The question is which share of Ga replaced by Al brings the volume per atom of Ga4Sb3P (Amm2) to 26.477 Å³, within 0.020 Å³. Calculations with PET-OMAD-S in UPET answer it. The set of possible settings is limited to 0, 25, 50, 75 and 100 %.

Starting at 100 % yields 26.703 Å³. The first setting lay at the edge of the range. The resulting value was too high. The search could only continue in one direction. It continued with 75 %. The value there is 26.681 Å³. The last step went the right way, but not far enough. The next run goes further, to 50 %. It gives 26.478 Å³. This is close enough to 26.477 Å³. The search is complete.

The table lists every run described above, in the order made.

| share replaced (%) | volume per atom (Å³) |
|---|---|
| 100 | 26.703 |
| 75 | 26.681 |
| 50 | 26.478 |